The task is to find, among 11 crystals that contain niobium, a crystal whose bulk modulus is 306.25 GPa to within 6.00 GPa. Each candidate is calculated in turn with PBEsol, using the unnamed plane-wave code. Before starting, we gather the volume per atom of each candidate from earlier calculations in the following table.

<table>
<tr><th>candidate</th><th>volume per atom (Å³)</th></tr>
<tr><td>NbCuRhRu (P4mm)</td><td>13.99</td></tr>
<tr><td>TiNbAl2 (I-4m2)</td><td>16.18</td></tr>
<tr><td>NbMo2 (P-3m1)</td><td>15.95</td></tr>
<tr><td>NbWSi4 (C2/m)</td><td>13.89</td></tr>
<tr><td>Nb2WCN2 (Amm2)</td><td>10.60</td></tr>
<tr><td>Ba2NbAlO6 (P4/mmm)</td><td>12.68</td></tr>
<tr><td>HfNbV2N4 (P4/mmm)</td><td>9.90</td></tr>
<tr><td>Nb4CN (P2_1/m)</td><td>13.63</td></tr>
<tr><td>Ta4NbC5 (P-6m2)</td><td>11.32</td></tr>
<tr><td>KNaNb2O6 (R3m)</td><td>12.61</td></tr>
<tr><td>Nb2CoSi2 (Immm)</td><td>13.87</td></tr>
</table>

We can guide the search with a trend seen in earlier results for crystals that contain niobium: where the volume per atom is larger, the bulk modulus is mostly lower.

As a first candidate we take Nb2CoSi2, which gives 221.87 GPa. Because the value is below the target, we look for a smaller volume per atom and take Nb2WCN2 (10.60 Å³). Its result is 349.30 GPa. A straight line through the last two results puts the target at a volume per atom of about 11.70 Å³. Of the candidates left, Ta4NbC5 is closest, at 11.32 Å³. It gives 305.34 GPa. The search among the crystals is complete, since this one meets the target of 306.25 GPa.